We want the in-plane stress of TaVMoSi6 (P2) at −5.3 GPa, within 1.0 GPa. Calculations with PET-OMat-S in UPET 0.3.1 tell us which biaxial strain in the (001) plane achieves this. Runs are available at -2.4, -1.2, +1.2 and +2.4 % and at no other setting, so the answer must be one of these.

Our first setting is +2.4 %. It gives 9.7 GPa. The last value is too high, and more stretching needs more tensile stress. So we step to +1.2 %, where the calculation returns 5.1 GPa. A linear estimate from the last two runs points to about −1.5 %. We run at −1.2 %, the closest setting we have, and get −5.5 GPa. That value lies close enough to the target, −5.3 GPa, and we stop after three runs.